Which of these 11 crystals that contain aluminium has a Young's modulus of 79 GPa, within 8 GPa? We find out by calculating Young's modulus for one candidate after another with MACE-MPA-0 in MACE 0.3.16.

Here is the volume per atom of each candidate, from earlier calculations:

| candidate | structure | volume per atom (Å³) |
|---|---|---|
| TaAlCo | Cmmm | 14.27 |
| Al5CoNi4 | P4/m | 11.93 |
| LaAlO3 | cubic perovskite | 11.10 |
| ZnAl3GaCdO8 | P-1 | 10.61 |
| YAlOs3Si | P6_3/mmc | 16.56 |
| AlCuSb2P2 | C2 | 21.66 |
| AlIn3P3N | P3m1 | 22.03 |
| LaAl2BiO6 | P4/mmm | 11.08 |
| Al3AsPN | P3m1 | 17.75 |
| MnAlCoSi | F-43m | 11.18 |
| Al6SbN5 | Cm | 13.69 |

So to pick the next candidate, we lean on what earlier results show for crystals that contain aluminium: those with a larger volume per atom mostly have a lower Young's modulus.

Starting with ZnAl3GaCdO8, the result is 210 GPa.

The value being too high, the search turns to Al3AsPN, which has a larger volume per atom (17.75 Å³). Its calculated value is 90 GPa.

Since the result is above the target, we pick AlCuSb2P2 with its larger volume per atom of 21.66 Å³. That gives 53 GPa.

Think of it as a window on volume per atom, from 17.75 Å³ up to 21.66 Å³. The results so far, together with the rule behind the search, say the crystal for 79 GPa belongs in there. No candidate we still have untried is inside the window. Al3AsPN is the closest, with 90 GPa.